To find the biaxial strain in the (001) plane at which AgF (CsCl type) has an in-plane stress of -1.046 GPa within 0.200 GPa, runs at several settings are calculated with PBEsol in VASP. Calculations are available only at -2, -1, +1 and +2 %.

The calculation at -2 %, the first in the series, gives -2.074 GPa.
So far the value is too low. It is known that more stretching needs more tensile stress, and this points to -1 % as the next setting. The calculation there gives -1.072 GPa.
That is close enough to the target of -1.046 GPa, and the search stops here.